Finding the strain along [001] under uniaxial stress that gives ScAlInN3 (Imm2) a target volume per atom

Problem: find the strain along [001] under uniaxial stress for which the volume per atom of ScAlInN3 (Imm2) is 10.82 Å³, within 0.01 Å³. Method: calculations with PBEsol, carried out in VASP. We are restricted to runs at 0, +0.8, +1.6 and +2.4 %.

A first run is made at 0 %, and it gives 10.78 Å³.

The value so far is too low. Since stretching a crystal usually gives it more volume, the next setting to try is +0.8 %, which gives 10.82 Å³. This meets the target of 10.82 Å³ within the tolerance, and the search ends.